**Finding a wanted refractive index at 589 nm among crystals that contain sulfur**

The task is to identify, from 14 crystals that contain sulfur, a crystal whose refractive index at 589 nm equals 4.8 within 0.1. I proceed candidate by candidate, calculating the refractive index at 589 nm with HSE06 in VASP 6.6.1.

The following table summarises the minimum direct gap of each candidate, taken from calculations carried out earlier.

| candidate | structure | minimum direct gap (eV) |
|---|---|---|
| CuSiBiS | R3m | 1.14 |
| In2S3 | Cc | 2.73 |
| MgGe2SeS2 | I4/mmm | 0.88 |
| CaAg2S2 | P-3m1 | 1.87 |
| ScAg2BiS4 | P2/m | 2.22 |
| CuSiPS | R3m | 1.87 |
| ScAg2SbS4 | P2/m | 1.63 |
| AlGaTeS2 | Pmm2 | 3.32 |
| ScAg2AsS4 | P2/m | 1.48 |
| MgSn2SeS2 | I4/mmm | 1.12 |
| ZnS | P6_3mc | 3.32 |
| BeS | P4_2/mnm | 4.94 |
| ScInAg2S4 | P2/m | 2.56 |
| Mg2GaAgS4 | I-42m | 3.35 |

To choose among the candidates, I rely on a trend seen in earlier results for crystals that contain sulfur: where the minimum direct gap is larger, the refractive index at 589 nm is mostly lower.

For CaAg2S2, the first candidate, I obtain 2.6. Since the value falls short of the target, the next candidate should have a smaller minimum direct gap. I chose MgGe2SeS2 (0.88 eV) and obtained 4.8. I stop here, since this crystal meets the target of 4.8.